**Matching a target mean nearest-neighbour distance among crystals of four elements**

To find which of 12 crystals of four elements came to a mean nearest-neighbour distance of 1.9992 Å, within 0.0400 Å, candidates were calculated singly in VASP with r2SCAN.

For all candidates, the mean atomic mass was known beforehand:

```json
[
  {"candidate": "AlIn2SbAs2", "structure": "Imm2", "mean atomic mass (u)": 88.0},
  {"candidate": "ZrHf2GeO8", "structure": "C2/m", "mean atomic mass (u)": 54.1},
  {"candidate": "Zr2TiTaSi8", "structure": "Amm2", "mean atomic mass (u)": 53.0},
  {"candidate": "SrNbAl2O6", "structure": "I-42m", "mean atomic mass (u)": 33.0},
  {"candidate": "Hf3Ta3C2N", "structure": "P3", "mean atomic mass (u)": 124.0},
  {"candidate": "LaAl2BiO6", "structure": "Fm-3m", "mean atomic mass (u)": 49.8},
  {"candidate": "AgAu2PdSn16", "structure": "P2", "mean atomic mass (u)": 125.4},
  {"candidate": "Ta5V2SiC6", "structure": "R3m", "mean atomic mass (u)": 79.1},
  {"candidate": "Ga3In2As4N", "structure": "R3m", "mean atomic mass (u)": 75.3},
  {"candidate": "ScAl3B4N8", "structure": "Pm", "mean atomic mass (u)": 17.6},
  {"candidate": "CdSnTeS", "structure": "R3m", "mean atomic mass (u)": 97.7},
  {"candidate": "Al2B3As2P3", "structure": "Imm2", "mean atomic mass (u)": 32.9}
]
```

In earlier results for crystals of four elements, those with a higher mean atomic mass tended to have a larger mean nearest-neighbour distance. Candidates were chosen with this in mind.

1. First, CdSnTeS was taken, giving a mean nearest-neighbour distance of 2.8770 Å.
2. Since the value exceeded the target, the next candidate was ScAl3B4N8, with a lower mean atomic mass of 17.6 u. Its result was 1.6445 Å.
3. From the last two results, a straight line gave a mean atomic mass of about 40.7 u for the target. SrNbAl2O6, at 33.0 u, was the nearest remaining crystal and gave 1.9790 Å.

This crystal matched the target of 1.9992 Å, and the search was ended after three runs.